Goal: a work function of 5.740 eV ± 0.005 eV for NbSe2 (P6_3/mmc), by varying the number of layers. Calculations: r2SCAN, VASP. All structures had been relaxed with PBE+D3(BJ) first. Only the settings 1, 2, 3 and 5 layers are available for runs.

A first run at 2 layers yields 5.724 eV. Too low, and one run shows no direction, so a second run follows at 5 layers: 5.756 eV.

Since the target falls between 2 layers and 5 layers, the run at 3 layers follows and gives 5.737 eV. The target of 5.740 eV is met within the tolerance, and the search stops here.